This search runs through 14 crystals that contain bismuth, one r2SCAN calculation in VASP 6.6.1 at a time, until a degree of spin polarisation near the Fermi level of 56 %, within 3 %, turns up. All calculations start from crystal structures that PBE has already relaxed.

The search can draw on the mean atomic mass, known for all candidates and listed below.

```
candidate    structure  mean atomic mass (u)
InCoAu2Bi         P3m1                155.33
FeRuBi2O6         C2/m                 67.09
AlRuBi2O6         I4/m                 64.20
Al2RuBiO6           R3                 46.00
MnNiBi2          P-3m1                132.90
BaSrFeBiSe6      F-43m                 96.36
TiCuBi        P6_3/mmc                106.80
MnSnBi            Fmmm                127.54
Sr2RuBiO6       P4/mmm                 58.13
La2RuBiO6           R3                 68.39
FeBiAsS         P4/nmm                 92.95
CrBiPO          P4/nmm                 76.99
ScRuBi2O6           R3                 66.00
VAl2BiO6            R3                 40.99
```

Among crystals that contain bismuth, a higher mean atomic mass mostly goes with a lower degree of spin polarisation near the Fermi level, according to earlier results. The search uses this to pick its next candidate.

The search starts with BaSrFeBiSe6. Its degree of spin polarisation near the Fermi level is 30 %. Since the value lies below the target, we choose La2RuBiO6 for its lower mean atomic mass, 68.39 u. Its result is 100 %. A linear estimate from the last two results points to a mean atomic mass near 85.97 u. The closest candidate left is FeBiAsS, at 92.95 u, which yields 10 %. Drawing a straight line through the latest two points, we expect the target at a mean atomic mass of about 80.40 u. CrBiPO, with 76.99 u, is the nearest choice and returns 55 %. The result meets the target of 56 %, so this crystal is the answer.